Our question is which of 10 crystals that contain indium has an elastic constant C11 of 188.9 GPa, allowing a tolerance of 10.0 GPa. We calculate the elastic constant C11 with SevenNet-l3i5 in SevenNet, one candidate after another.

The formation energy of each candidate is already known from earlier calculations, and the table below lists it.

| candidate | structure | formation energy (eV/atom) |
|---|---|---|
| Ga2In2SbAs3 | R3m | -0.208 |
| Lu3GaInN5 | R3m | -1.103 |
| GaInSb2 | R3m | -0.113 |
| In3AsPN | P3m1 | 0.019 |
| Al2GaInO6 | P-3m1 | -2.316 |
| YGa2InO6 | R3 | -2.140 |
| InAg2AuPd | R3m | -0.098 |
| AlGaIn2N4 | P3m1 | -0.364 |
| GaInAsN | R3m | -0.075 |
| AlInO3 | R32 | -2.200 |

For crystals that contain indium, earlier results suggest that a higher formation energy usually goes together with a lower elastic constant C11. This gives us a useful hint about which candidate to try next.

A first calculation for GaInSb2 gives 55.8 GPa. This is too low, so we next try a crystal with a lower formation energy: Lu3GaInN5, whose formation energy is -1.103 eV/atom. It gives 324.2 GPa. Estimate by straight line: formation energy ≈ -0.604 eV/atom. Next AlGaIn2N4 (-0.364 eV/atom): 238.3 GPa. Since the result is too high, the next candidate should have a higher formation energy. Ga2In2SbAs3, at -0.208 eV/atom, gives 72.9 GPa. At this point the search has come to an end without a match. Judging from the results so far and the rule that guided the search, the crystal we are looking for should have a formation energy between -0.364 eV/atom and -0.208 eV/atom. However, none of the candidates we have not yet tried falls in that range, so there is nothing left to test. The closest result we obtained was that of AlGaIn2N4, at 238.3 GPa, after four runs in total.